Among 13 crystals of two elements, we looked for one with a volume per atom of 25.3 Å³, allowing 0.6 Å³, and evaluated the candidates one by one with r2SCAN+rVV10 in VASP 6.6.1.

The candidates and their known mean atomic mass are as follows.

| candidate | mean atomic mass (u) |
|---|---|
| WO3 (P6/mmm) | 58.0 |
| AlN (P-6m2) | 20.5 |
| Sn6S (P-31c) | 106.3 |
| NbW3 (Ama2) | 161.1 |
| B2O3 (P3_121) | 13.9 |
| Zr3N4 (I-43d) | 47.1 |
| HS (rock salt) | 16.5 |
| NbAg (CsCl type) | 100.4 |
| NiSe2 (Pa-3) | 72.2 |
| PdSe2 (Pa-3) | 88.1 |
| MnI2 (CdI2 type) | 102.9 |
| SnS2 (P6_3mc) | 60.9 |
| In2S3 (R-3m) | 65.2 |

Among crystals of two elements, a higher mean atomic mass has mostly gone with a larger volume per atom in earlier results, and this guides which candidate to try. The first candidate is NiSe2, whose volume per atom comes out as 17.1 Å³. The result is under the target, so the next choice was Sn6S, with its higher mean atomic mass of 106.3 u. It gives 25.5 Å³. The result falls within the tolerance, so this is the crystal the search was looking for.